Screening crystals that contain cadmium for a target minimum direct gap

The task is to find which of 10 crystals that contain cadmium has a minimum direct gap of 0.5 eV, within 0.1 eV. The minimum direct gap is calculated for one candidate at a time with WC in GPAW. Values of volume per atom for the candidates, as obtained in earlier calculations, are collected below.

| candidate | structure | volume per atom (Å³) |
|---|---|---|
| ZnCd2SeS2 | I-4m2 | 23.743 |
| SrCd2As2 | P-3m1 | 25.037 |
| Ba3CdO4 | Amm2 | 19.869 |
| Be3CdS4 | P3m1 | 16.546 |
| Al2CdS4 | spinel | 19.248 |
| CdZnS2 | P6_3mc | 21.823 |
| Zn3CdS4 | P3m1 | 20.492 |
| CdTe | wurtzite | 33.944 |
| MgCd2F6 | P-3m1 | 12.029 |
| CdSe | wurtzite | 28.055 |

The selection relies on a trend seen in earlier results for crystals that contain cadmium: a larger volume per atom mostly accompanies a smaller minimum direct gap.

For the first candidate, MgCd2F6, the minimum direct gap comes out as 3.8 eV. Since the value exceeds the target, the search moves to a larger volume per atom and takes CdSe (28.055 Å³). Its result is 0.5 eV. This lies within the tolerance, which identifies this crystal as the one sought.